**Screening crystals that contain gold for a target density**

We look for a crystal with a density of 15.746 g/cm³, within 0.300 g/cm³, among 11 crystals that contain gold. Each candidate is calculated separately with PET-MAD-S 1.6, using UPET.

The table below gives the known mean atomic mass of every candidate.

\begin{tabular}{lrr}
\hline
candidate & structure & mean atomic mass (u) \\
\hline
AuGe4 & Ccce & 97 \\
BaCaAu2Si2 & Pmm2 & 105 \\
LuYAuOs & F-43m & 163 \\
LiAu & R-3m & 102 \\
CuAu2Bi & Heusler & 167 \\
Li2Ag3Au3 & P-3m1 & 116 \\
ZrTa5Au2 & P-4m2 & 174 \\
In2Au & antifluorite & 142 \\
Na2YAuBr6 & Fm-3m & 81 \\
AuPdPb8 & C222 & 196 \\
LiAuPd2 & Heusler & 104 \\
\hline
\end{tabular}

Earlier results for crystals that contain gold show that those with a higher mean atomic mass mostly have a higher density. This trend guides the choice of the next candidate.

1. Starting with AuGe4, we obtain 8.462 g/cm³.
2. Since the last result is too low, ZrTa5Au2 is chosen next for its higher mean atomic mass of 174 u. The calculation gives 15.903 g/cm³.

The result falls within the tolerance, so this crystal is the one sought, found after two runs.